The search covers 11 crystals that contain germanium. For each candidate, Quantum ESPRESSO 7.5 calculates the band gap with PBE. The target is 0.38 eV, with a tolerance of 0.07 eV. The structures used here come from a prior relaxation with r2SCAN.

The table below gives the known mean atomic mass of each candidate.

| candidate | mean atomic mass (u) |
|---|---|
| SiGeO4 (P1) | 27.5 |
| CsGeI2Br (P4/mmm) | 107.8 |
| SiGe5 (P3m1) | 65.2 |
| NbGe2 (P6_222) | 79.4 |
| ZrGe5N8 (R-3m) | 40.5 |
| TiTaSi2Ge2 (F222) | 71.7 |
| Ge2Sn6Te2Se5S (Pm) | 96.2 |
| SiGe (Pmma) | 50.4 |
| Ge2SnS2O4 (P1) | 43.6 |
| W3Si4Ge2 (Fmm2) | 89.9 |
| PdPtSiGe (P2_1/m) | 100.6 |

The choice of candidates is guided by earlier results for crystals that contain germanium. In these, the band gap is mostly smaller when the mean atomic mass is higher.

Candidate one is ZrGe5N8. It yields 0.86 eV. The value exceeds the target. A crystal with a higher mean atomic mass is chosen next: SiGe, at 50.4 u. It gives 0.36 eV. This is the crystal the search was looking for. It was found after two runs.